Fermi velocity of CoNiPt2 (Cmmm) as a function of biaxial strain in the (010) plane

For CoNiPt2 (Cmmm), the aim is a Fermi velocity of 3.06 ×10⁵ m/s within 0.01 ×10⁵ m/s, reached by varying the biaxial strain in the (010) plane. The runs use PBEsol in VASP. Calculations are available only at the settings -2, -1, 0, +1 and +2 %.

At +2 %, the initial run gives 2.89 ×10⁵ m/s. The value from the first run, made at the end of the available range, is too low. The search accordingly moves to the settings that remain on one side, beginning with 0 %, which gives 3.02 ×10⁵ m/s.

A straight line through the last two runs reaches the target at about −0.6 %. The nearest available setting is −1 %, which gives 3.06 ×10⁵ m/s. This is within the tolerance, and the search ends after three runs.